Using SevenNet-0+D3(BJ) in SevenNet 0.13.0, we calculate the longitudinal speed of sound of 10 crystals that contain mercury in sequence until one reaches 2.5 km/s within 0.1 km/s. Previous calculations provide the following values of volume per atom for the candidates:

```
candidate       structure  volume per atom (Å³)
Zn5HgSe2S4             Cm                 21.50
HgTe          zinc blende                 35.27
Cd2HgSeS2            Imm2                 26.64
CdHg4S5             I-4m2                 25.90
Mg2ZnCd2HgO6           Cm                 14.34
CdHg4Te5            I-4m2                 35.17
Be2HgSeS2            Imm2                 17.85
MgHgTe2              P3m1                 34.09
HgS           zinc blende                 26.02
In2HgS4               I-4                 25.49
```

Earlier results for crystals that contain mercury show that a larger volume per atom mostly goes with a lower longitudinal speed of sound, which guides the choice of candidates. We start with Be2HgSeS2, which gives 4.3 km/s. To lower the result, the search moves to a larger volume per atom with CdHg4Te5 (35.17 Å³), which gives 2.6 km/s. After two runs, this crystal is identified as the one sought.